Using CP2K with PBE, runs at several values of the biaxial strain in the (001) plane are made until the band gap of Si2Ge (C2/m) is within 0.030 eV of 0.403 eV. Each crystal structure had first been relaxed with PBEsol, and these calculations build on that. Runs are available only at the following settings: -4.5, -3, -1.5 and 0 %.

The first run, at 0 %, gives 0.533 eV. Since the first value, taken at one end of the available settings, was too high, the remaining candidates all lie on a single side. Next comes -3 %, and it gives 0.199 eV. Drawing a straight line through the last two results puts the target near -1.2 %. The closest setting on offer is -1.5 %, and it gives 0.403 eV. This result is close enough to the target of 0.403 eV, and the search stops after three runs.

All runs from this section are collected below, in the order in which they were made.

\begin{tabular}{lr}
\hline
strain (\%) & band gap (eV) \\
\hline
0 & 0.533 \\
-3 & 0.199 \\
-1.5 & 0.403 \\
\hline
\end{tabular}